The aim was to find the thickness of a film with (100) faces at which the mean nearest-neighbour distance of Ga5Sb4As (I-4) reached 2.5911 Å, within 0.0040 Å. This was determined by calculations with PBEsol in VASP. At no setting other than 4.8, 9.5, 14.3 and 19 Å was a run possible.

The search began at 4.8 Å, where the calculation gave 2.6536 Å. The value from the first run was too high, and that run had already used a setting at the limit of the range. This left settings on one side only. The run with 9.5 Å gave 2.6109 Å. The result had moved toward the target without reaching it, so 14.3 Å, further in the same direction, was tried next and gave 2.5915 Å. The target of 2.5911 Å was thereby met within the tolerance, and the search ended after three runs.